# Screening sheets that contain molybdenum by work function

The aim was to find, among 12 sheets that contain molybdenum, one whose work function is 5.206 eV to within 0.050 eV, calculating candidates one after another with PBE in GPAW 26.7.0. The mean nearest-neighbour distance of every candidate is available from earlier calculations and is collected here.

```
candidate     mean nearest-neighbour distance (Å)
ZrTaMoSe6                                    2.61
MoS2                                         2.41
TaMoSe2S2                                    2.48
TaNbMo2S8                                    2.43
Nb2Mo2Se3S5                                  2.46
ZrTaMoTe6                                    2.79
W3MoTe8                                      2.75
NbMoSe4                                      2.56
ReWMo2Se8                                    2.53
MoSnSe2S2                                    2.50
NbWMoS6                                      2.42
TaNb2MoSe4S4                                 2.49
```

For sheets that contain molybdenum, earlier results show a smaller work function mostly where the mean nearest-neighbour distance is larger, so this trend guides the search.

For TaNbMo2S8, the first candidate, the work function is 5.987 eV. This is too high, so we turned to a crystal with a larger mean nearest-neighbour distance: ZrTaMoSe6, whose mean nearest-neighbour distance is 2.61 Å, gives 5.002 eV. Joining the last two results by a straight line suggests a mean nearest-neighbour distance of roughly 2.57 Å. The closest remaining candidate is NbMoSe4, at 2.56 Å, which yields 5.488 eV. Taken together, the results so far and the rule guiding the search place the wanted crystal at a mean nearest-neighbour distance between 2.56 Å and 2.61 Å, but none of the remaining untried candidates falls in that range. The closest result was that of ZrTaMoSe6, at 5.002 eV, so the search ends here after three runs without a match.